In this exercise we look among 12 crystals that contain gallium for one with a maximum zone-centre phonon frequency without LO shift of 320 cm⁻¹, within 20 cm⁻¹. The maximum zone-centre phonon frequency without LO shift is calculated for one candidate at a time with PET-OMAD-S in UPET.

We can use the mean atomic mass, which is already known for all candidates, and which the table below lists.

| candidate | mean atomic mass (u) |
|---|---|
| Al2GaSb2N (Imm2) | 63.54 |
| ScAl2GaN4 (R-3m) | 28.08 |
| GaAlSb2 (R-3m) | 85.06 |
| Ga4In3Sb7 (R3m) | 105.41 |
| Ga2Pt (antifluorite) | 111.51 |
| Ga2SbP (P3m1) | 73.05 |
| LiGaAs (P6_3/mmc) | 50.53 |
| GaAgTe2 (I-42d) | 108.20 |
| GaAlSb2 (Pmc2_1) | 85.06 |
| NbGaTe2 (P-3m1) | 104.46 |
| LaSc6GaN8 (C2/m) | 36.90 |
| Ga3BiAs2 (I-4m2) | 94.67 |

For crystals that contain gallium, earlier results suggest that a higher mean atomic mass mostly goes with a lower maximum zone-centre phonon frequency without LO shift. This trend helps us decide which candidate to try next. The calculation for ScAl2GaN4, our first candidate, yields 749 cm⁻¹. The result lies above the target. Following the rule of thumb, we pick a crystal whose mean atomic mass is higher, namely GaAlSb2 (R-3m) (85.06 u), and obtain 208 cm⁻¹. A straight line through the last two results puts the target at a mean atomic mass of about 73.26 u. Nearest remaining: Ga2SbP (73.05 u), which gives 329 cm⁻¹. This matches the target of 320 cm⁻¹, so the search stops after three runs.